The thickness of a film with (001) faces is varied until the mean nearest-neighbour distance of TiO2 (Pnma), calculated with PBEsol in the unnamed plane-wave code, lies within 0.001 Å of 1.836 Å. The choice is limited to 4.5, 9, 13.5 and 18 Å, since runs are possible only there.

The search starts at 4.5 Å, which gives 1.848 Å. At the first setting, which lies at one end of those available, the value is too high. It follows that the next candidate is 13.5 Å. This run gives 1.831 Å.

Between 4.5 Å and 13.5 Å the target must be crossed, so 9 Å comes next. It gives 1.837 Å. That lies close enough to the target of 1.836 Å, and the search stops here.